Finding the share of H replaced by I that gives LiH (rock salt) a chosen mean nearest-neighbour distance

Here we look for the share of H replaced by I at which the mean nearest-neighbour distance of LiH (rock salt) equals 2.9708 Å, within 0.0400 Å, based on vdW-DF-cx calculations in SIESTA 5.4.2. Runs are available only at the following settings: 0, 25, 75 and 100 %.

Starting at 75 %, the calculation gives 2.9056 Å.

The value is below the target, and a single run cannot tell the direction. A second run at 100 % gives 2.9945 Å.

The result lies within the tolerance, and the search is finished.

To hit 2.9708 Å exactly, interpolation between the runs gives a setting of about 93.3 %.